### Tuning the volume per atom of In5As4P (I-4m2) by biaxial strain in the (001) plane

The task is to find the biaxial strain in the (001) plane at which In5As4P (I-4m2) has a volume per atom of 28.589 Å³, to within 0.050 Å³. The calculations use PET-OMat-S+D3(BJ) in UPET 0.3.1. Only the settings 0, +1.5, +3 and +4.5 % are available for runs.

A first run at 0 % returns 27.964 Å³.

So far the result is too low. We know that stretching a crystal usually gives it more volume. This points to +3 % as the next setting, which gives 28.621 Å³.

The value is close enough to the target, so the search ends after two runs.

An interpolation between the runs places exactly 28.589 Å³ at about +2.85 %.